This section searches for the pressure that gives Cd2AsCl (P3m1) a volume per atom of 28.63 Å³, within 0.20 Å³, using r2SCAN+D3(BJ) in VASP. The workflow can run calculations only at 0, 1.5, 3, 4.5 and 6 GPa.

The first run, at 3 GPa, gives 25.07 Å³.

The next run uses 0 GPa. It was chosen because the value so far is too low and because pressure lowers the volume per atom. The result is 28.73 Å³.

With that, the target is reached within the tolerance and the workflow stops.